Objective: identify which of 10 films that contain boron has a band gap of 1.408 eV, within 0.100 eV. The band gap is calculated with PBEsol in VASP, one candidate at a time.

For each candidate, mean nearest-neighbour distance is already available from earlier calculations:

| candidate | crystal structure | film | mean nearest-neighbour distance (Å) |
|---|---|---|---|
| Mg3BN3(110) | P4/mmm | 4.4 Å | 1.7519 |
| BN(10-10) | wurtzite | 4.4 Å | 1.4179 |
| InBAsP(100) | Pmn2_1 | 5.5 Å | 2.1143 |
| AlGaB2N4(010) | Cm | 4.2 Å | 1.5726 |
| CoNiB(110) | Fmmm | 3.6 Å | 1.9370 |
| AlB3As2P2(010) | Cm | 5.1 Å | 2.0180 |
| Fe2B(101) | I4/mcm | 8.0 Å | 2.0626 |
| B3P2N(100) | Imm2 | 7.5 Å | 1.6605 |
| LaBO3(010) | – | 8 Å, O at the surface | 1.5683 |
| LaCo2B2(100) | I4/mmm | 7.1 Å | 2.1108 |

Guide for films that contain boron: a larger mean nearest-neighbour distance mostly means a smaller band gap, according to earlier results.

The search starts with Mg3BN3(110), which gives 0.944 eV.

To raise the value, a crystal with a smaller mean nearest-neighbour distance is taken: B3P2N(100), at 1.6605 Å. Its result is 0.833 eV.

The result for B3P2N(100) moved away from the target, contrary to the rule of thumb. The mean nearest-neighbour distance is therefore not the only factor. The search continues. Since the value falls short of the target, AlGaB2N4(010) is chosen next for its smaller mean nearest-neighbour distance of 1.5726 Å. Result: 1.455 eV.

This crystal satisfies the requirement, so no further candidates are checked. Total: three runs.